Finding the strain along [001] under uniaxial stress that gives HfNb2MoC4 (C2/m) its wanted density

This search targets a density of 9.556 g/cm³, within 0.007 g/cm³, for HfNb2MoC4 (C2/m). The variable is the strain along [001] under uniaxial stress, and PBEsol calculations in VASP supply each value. We restrict the runs to -1.5, -0.75, 0, +0.75 and +1.5 %, and no intermediate settings are computed.

We begin at -1.5 % and obtain 9.628 g/cm³. The value so far is too high. Since stretching a crystal usually lowers its density, the search moves to -0.75 %, which gives 9.593 g/cm³. A linear estimate places the target at about +0.04 %. Taking the nearest available setting, 0 %, we obtain 9.559 g/cm³. This is within the tolerance of the target value, so the search ends.

For reference, the table below gives the full sequence of runs described so far.

```
strain (%)  density (g/cm³)
-1.5                  9.628
-0.75                 9.593
0                     9.559
```